My aim was a crystal with a formation energy of -1.7951 eV/atom, within 0.0700 eV/atom, chosen from 14 crystals of three elements. I calculated each candidate's formation energy in turn with r2SCAN in VASP.

The table below lists the mean nearest-neighbour distance for every candidate, taken from earlier calculations.

```
candidate	structure	mean nearest-neighbour distance (Å)
ScAlN2	R-3m	2.116
Ti3VSi4	Pmmm	2.568
Al4As3P	Pm-3m	2.603
PdPtSi	half-Heusler	2.465
VAg3Se4	I-43m	2.519
Al2PbC2	P-3m1	2.213
LiNbN2	R-3m	2.140
YAgSe2	P2_12_12_1	2.750
HfVO4	R-3m	2.071
Na4CuO3	Cc	2.078
TiTaAl6	Cmmm	2.700
LuInN2	P4/mmm	2.358
HfMo3N4	P2/m	2.191
Bi2SbS3	P-3m1	2.921
```

Earlier results for crystals of three elements show that those with a larger mean nearest-neighbour distance mostly have a higher formation energy, and I used this to guide my choice. I began with Bi2SbS3 and got -0.0368 eV/atom. That is too high, so next comes a crystal with a smaller mean nearest-neighbour distance: LuInN2, with 2.358 Å. It gives -0.9936 eV/atom. Since the value is too high, I chose HfVO4, with a mean nearest-neighbour distance of 2.071 Å, which is smaller. The result is -3.0419 eV/atom. The linear estimate from the last two results is a mean nearest-neighbour distance of about 2.246 Å. Al2PbC2, with 2.213 Å, is nearest among those left and gives 0.2690 eV/atom. Fitting a straight line to the last two results suggests a mean nearest-neighbour distance of about 2.124 Å. The nearest remaining candidate, ScAlN2 with 2.116 Å, gives -1.7659 eV/atom. That value is what I was looking for, so the search ends with this crystal.